# On the number of layers required for a given minimum direct gap of PtS2 (CdI2 type)

The aim is to find the number of layers at which the minimum direct gap of PtS2 (CdI2 type) equals 1.181 eV, within a tolerance of 0.040 eV. The calculations use PBE+D3(BJ) in GPAW 26.7.0. The set of settings at which calculations were possible is limited to 1, 2, 3 and 4 layers.

A first run is made at 3 layers, giving 1.074 eV. The value lies below the target. To establish the direction in which to proceed, a second run is made at 2 layers, with the result 1.165 eV. The result is therefore within the tolerance, and the search concludes.